**How the pressure is chosen to give AlIn2Sb2As (Imm2) a wanted lattice parameter c**

For AlIn2Sb2As (Imm2), a lattice parameter c of 6.261 Å is wanted, with a tolerance of 0.008 Å. The pressure is changed from run to run, and the lattice parameter c is calculated each time with r2SCAN in VASP. It should be kept in mind that runs are possible at 0, 1.5, 3 and 4.5 GPa and at no other settings.

At 3 GPa, the first run gives 6.144 Å. The result obtained so far is too low. This can be corrected by using the fact that pressure usually shortens the lattice parameters. On that basis 1.5 GPa is chosen, giving 6.196 Å.

A linear estimate from the last two runs puts the target at about −0.4 GPa. Since the nearest setting that can be used is 0 GPa, the next run is made there. It gives 6.255 Å. This is within the tolerance, so the search is complete.